A search by maximum atomic orbital moment among crystals that contain nickel

Target: a maximum atomic orbital moment of 0.047 μB, within 0.005 μB. Candidates: 13 crystals that contain nickel. Method: PBEsol+SOC in VASP, one calculation at a time. The crystal structures were relaxed beforehand with a different method, r2SCAN.

Earlier calculations give the maximum atomic spin moment of each candidate:

| candidate | max. spin moment of an atom (μB) |
|---|---|
| Co7Ni2 (P-31m) | 1.689 |
| LiNi8 (I4/mmm) | 0.565 |
| FeNi2Pt (P4/mmm) | 2.996 |
| Mg2ZnNiO4 (Pm) | 1.506 |
| BaNi4O8 (R-3m) | 1.068 |
| LiNiO2 (R-3m) | 0.730 |
| NiCu3O4 (Fmmm) | 0.264 |
| TiNiO3 (R-3) | 1.501 |
| Fe2NiPt5 (I4/mmm) | 3.144 |
| CoNi3 (Cu3Au type) | 1.684 |
| Ga2Ni9Ge (P-3m1) | 0.195 |
| BaNi3O4 (Cmmm) | 0.963 |
| NiCuO2 (R-3m) | 0.768 |

Earlier results for crystals that contain nickel show a trend. Those with a larger maximum atomic spin moment mostly have a larger maximum atomic orbital moment. This guides the choice.

1. First candidate: BaNi4O8, giving 0.081 μB.
2. Since the result is too high, the next candidate has a smaller maximum atomic spin moment. This is NiCu3O4, with 0.264 μB. Its result: 0.011 μB.
3. By a linear estimate the target lies at a maximum atomic spin moment near 0.677 μB. Among those left, LiNiO2 is closest (0.730 μB). Its result: 0.061 μB.
4. Linear estimate from the last two results: a maximum atomic spin moment of about 0.600 μB. The nearest remaining candidate is LiNi8 (0.565 μB). Result: 0.047 μB.

That is close enough to 0.047 μB. This crystal is the answer.